One at a time, 11 crystals that contain tin are examined with TPSS in VASP to find a crystal whose minimum direct gap comes to 2.9 eV, within 0.1 eV. The geometries were not optimised in these calculations but taken from an earlier relaxation with LDA. As a guide, the following table gives the mean atomic mass of each crystal, already known.

| candidate | structure | mean atomic mass (u) |
|---|---|---|
| SnSiO4 | I4_1md | 35.13 |
| Mg4SnTe2S3 | I4mm | 56.73 |
| WSnO5 | Pmn2_1 | 54.65 |
| SnO2 | fluorite | 50.24 |
| Sr2TiSnO6 | P4mm | 43.78 |
| Si14GeSn | P-42m | 36.53 |
| Ge3Sn3N8 | Pm | 49.01 |
| TiSnPb2O6 | Pmm2 | 67.70 |
| SiGeSnO6 | P2 | 35.05 |
| ZrSnS4 | Imma | 56.36 |
| Li2MoSnO6 | R-3 | 32.45 |

The choice of candidates is guided by a trend seen in earlier results for crystals that contain tin, in which a higher mean atomic mass is mostly accompanied by a smaller minimum direct gap. Beginning with ZrSnS4, the minimum direct gap is found to be 0.5 eV. With the value below the target, SiGeSnO6 is chosen for its lower mean atomic mass of 35.05 u. Its result is 3.4 eV. A linear estimate from the last two results gives a mean atomic mass of about 38.72 u. Si14GeSn is nearest among those left. Its mean atomic mass is 36.53 u, and it gives 0.3 eV. The last result lies below the target, which points to a crystal with a lower mean atomic mass. SnSiO4, at 35.13 u, produces 2.8 eV. This is the crystal the search was meant to find, and it took four runs to reach it.